The aim is a band gap of 2.027 eV for InS (single layer), within 0.010 eV, by changing the strain along the line at right angles to a shortest lattice vector under uniaxial stress. Each setting was calculated with r2SCAN+D4, using VASP 6.6.1. For the crystal structures, a relaxation with another method, PBE, was done first. Since the calculations can only be done at -1.6, -0.8, 0, +0.8 and +1.6 %, the question really comes down to which of these settings gets closest.

The first run, at 0 %, gives 2.144 eV. That lies above the target, and from one run there is no way to know the right direction. So I checked +0.8 %, and it gives 2.087 eV. A straight line through the last two runs reaches the target at about +1.64 %. The nearest setting available is +1.6 %, which gives 2.027 eV. That is within the tolerance, so the search stops here.